# Searching crystals that contain titanium for a chosen maximum zone-centre phonon frequency without LO shift

Here we have 15 crystals that contain titanium. We want one whose maximum zone-centre phonon frequency without LO shift is 416.00 cm⁻¹, give or take 20.00 cm⁻¹. The runs use PET-OMat-S in UPET 0.3.1, one candidate at a time.

The mean nearest-neighbour distance of every candidate is known from earlier calculations. Here they are.

| candidate | structure | mean nearest-neighbour distance (Å) |
|---|---|---|
| ZrHfTiN3 | Imm2 | 2.211 |
| TiIr2WO8 | Immm | 1.994 |
| ZrTi2Nb2N5 | R3m | 2.189 |
| Ti4TaNb2Al9 | Pmmm | 2.828 |
| Ti2Nb3Ge3 | P6_3/mcm | 2.640 |
| BaTiO3 | Amm2 | 2.069 |
| CaTiCuH6 | F-43m | 1.883 |
| HfTi7Si7Ge | Pm | 2.510 |
| Hf3TiN2 | Cc | 2.176 |
| SrZrTiFeO6 | F-43m | 2.141 |
| TiNbAl2Ru4 | Pmm2 | 2.608 |
| Ti6SeS5 | P-6m2 | 2.491 |
| Ti2Mo2C3 | R3m | 2.129 |
| TiGaAu | half-Heusler | 2.638 |
| Ti2C | R-3m | 2.114 |

Earlier results hold a useful hint for crystals that contain titanium. Those with a larger mean nearest-neighbour distance tend to have a lower maximum zone-centre phonon frequency without LO shift. So the mean nearest-neighbour distance guides the search.

We start with SrZrTiFeO6. The result is 854.85 cm⁻¹. This is too high. So we pick a crystal with a larger mean nearest-neighbour distance: HfTi7Si7Ge, with 2.510 Å. It gives 437.31 cm⁻¹. The value is above the target. Next comes TiNbAl2Ru4, whose mean nearest-neighbour distance is larger at 2.608 Å. The result is 354.14 cm⁻¹. The search is over, and it found nothing. By the results and the search rule, the mean nearest-neighbour distance of the wanted crystal should be between 2.510 Å and 2.608 Å. No untried candidate has a value there. The best result was that of HfTi7Si7Ge, which gave 437.31 cm⁻¹.